**Choosing the pressure for a set band gap in Al2InP3 (P3m1)**

Wanted is the pressure at which the band gap of Al2InP3 (P3m1) comes to 1.156 eV, give or take 0.010 eV. The answer comes from calculations with PBE in VASP 6.6.1. Runs are possible only at 0, 2, 4, 6 and 8 GPa.

The first run is at 2 GPa and gives 1.262 eV.

The value is above the target. With one point the direction is unknown. A second run at 0 GPa gives 1.337 eV.

A linear estimate from the last two runs puts the target at about 4.8 GPa. The closest setting on offer is 4 GPa. It gives 1.191 eV.

The direction was right, but the step was too small. The next run is at 6 GPa and gives 1.123 eV.

The search ends without a match. Between the neighbouring settings 4 GPa and 6 GPa, the results bracket 1.156 eV. Neither is close enough. The best is 6 GPa, with 1.123 eV. A straight line puts the target at about 5.0 GPa.